There are 9 crystals that contain gallium to choose from, and the target is a Fermi velocity of 3.93 ×10⁵ m/s, within 0.30 ×10⁵ m/s. Each candidate gets its own PW91 calculation in VASP 6.6.1. Before these calculations, the crystal structures had been relaxed with PBEsol.

For every candidate, the mean atomic mass is known in advance, as follows.

| candidate | mean atomic mass (u) |
|---|---|
| GaTlSeO (Pmm2) | 92.27 |
| SrAlGa (P-6m2) | 61.44 |
| CsGaSeO (Pmm2) | 74.40 |
| GaInAs2 (P4/mmm) | 83.60 |
| KGaSeO (Pmm2) | 50.95 |
| Ga2Cu (antifluorite) | 67.66 |
| Nb2GaRh (Pmmm) | 89.61 |
| GaCu2Bi (P-6m2) | 101.45 |
| RbGaSeO (Pmm2) | 62.54 |

Previous results offer a hint for crystals that contain gallium: where the mean atomic mass is higher, the Fermi velocity is mostly higher too.

To begin, GaTlSeO is calculated. Its Fermi velocity is 8.89 ×10⁵ m/s. Above the target, then. Next in line is Ga2Cu, chosen for its lower mean atomic mass of 67.66 u, and it gives 12.42 ×10⁵ m/s. Against expectation, Ga2Cu lands further from the target. Clearly mean atomic mass alone does not decide the outcome, and the search continues. Since the value is above the target, KGaSeO follows, its mean atomic mass of 50.95 u being lower. It returns 3.88 ×10⁵ m/s. Finally, KGaSeO hits the mark with 3.88 ×10⁵ m/s, and no further runs are needed.